Finding a suitable formation energy among crystals that contain barium

Among 10 crystals that contain barium, the aim was to find one with a formation energy of -1.918 eV/atom, within 0.050 eV/atom. Each candidate was calculated separately with revTPSS in VASP 6.6.1.

The following table lists the candidates with their mean atomic mass, which did not need to be calculated.

| candidate | mean atomic mass (u) |
|---|---|
| BaSrBrN (R3m) | 79.7 |
| BaTi2PbO6 (I4mm) | 53.6 |
| BaZrAl2O6 (I-42m) | 37.9 |
| Ba2ZrTiO6 (Fm-3m) | 51.0 |
| BaSn2PbO6 (Amm2) | 67.8 |
| Ba2ZrPbO6 (Fm-3m) | 66.9 |
| Ba2ZrSnO6 (Fm-3m) | 58.1 |
| BaBiO3 (Fm-3m) | 78.9 |
| BaZr2PbO6 (Amm2) | 62.3 |
| BaHfAl2O6 (I-42m) | 46.6 |

Since earlier results for crystals that contain barium mostly paired a higher mean atomic mass with a higher formation energy, this was used to decide which candidate to try.

First, BaZr2PbO6 was calculated, giving a formation energy of -2.931 eV/atom.

Since the result was below the target, I moved to a higher mean atomic mass and took BaSrBrN (79.7 u). This gave -1.328 eV/atom.

This was too high, so a crystal with a lower mean atomic mass was chosen next: Ba2ZrPbO6, whose mean atomic mass was 66.9 u. It gave -2.563 eV/atom.

To bring the value up, a candidate with a higher mean atomic mass was needed. The choice was BaBiO3, at 78.9 u, and its result was -1.891 eV/atom.

The result was within the tolerance, so this crystal was the one looked for.